PbBi2Se4 (single layer): finding the strain along the line at right angles to a shortest lattice vector under uniaxial stress that gives the wanted electron affinity

Here we look for a strain along the line at right angles to a shortest lattice vector under uniaxial stress that brings the electron affinity of PbBi2Se4 (single layer) to 5.260 eV. The tolerance is 0.008 eV. The runs use PBEsol in GPAW 26.7.0. Keep the available settings in mind. They are 0, +1, +2 and +3 %, and nothing in between.

First run: at 0 %, we get 5.096 eV. Since the first setting was at the end of the list and gave a value that is too low, the remaining settings all lie on one side. We take +2 %. The result is 5.203 eV. Using a straight line through the last two runs, we expect the target near +3.1 %. The closest setting is +3 %, and it gives 5.263 eV. Good, that is within the tolerance. No more runs are needed.